# Crystals of space group I4/mmm: search for a crystal with the required longitudinal speed of sound

Which of 12 crystals of space group I4/mmm has a longitudinal speed of sound of 5.6 km/s, within 0.1 km/s? Candidates were calculated one at a time using SevenNet-0 in SevenNet. Previously calculated volumes per atom of the candidates are listed below.

| candidate | volume per atom (Å³) |
|---|---|
| CaLaBi | 33.6 |
| Sr4Sb2O | 30.9 |
| Zr4TiC2N3 | 12.1 |
| Nd2CuS4 | 21.3 |
| FeCo4 | 10.8 |
| ScNi2Ge2 | 15.1 |
| Sr4P2O | 26.8 |
| In2CdAg5 | 19.5 |
| Sr4As2O | 28.0 |
| Ag5Au4 | 18.1 |
| Sr4Bi2O | 32.2 |
| Sr2TiN2Cl2 | 18.5 |

The candidates were ordered using a trend found in earlier results for crystals of space group I4/mmm: those with a larger volume per atom mostly had a lower longitudinal speed of sound. CaLaBi was calculated first. Its longitudinal speed of sound came out at 2.8 km/s. Too low. The next candidate, Ag5Au4, had a smaller volume per atom (18.1 Å³) and gave 3.0 km/s. The value was below the target. FeCo4 followed, with a smaller volume per atom of 10.8 Å³, and yielded 5.6 km/s. The result met the target of 5.6 km/s within the tolerance, so this was the crystal being sought.